At what pressure does La2YTi3O9 (P-3m1) have a density of 6.02 g/cm³, within 0.01 g/cm³? Calculations with PBE in VASP 6.6.1 answer this. The data cover the settings 0, 2, 4, 6 and 8 GPa and no others.

The first run, at 0 GPa, gives 5.95 g/cm³.

It is known that pressure raises the density. With the current value too low, the next run uses 2 GPa and yields 6.02 g/cm³. Here the result is close enough to 6.02 g/cm³ to fall within the tolerance, which ends the search.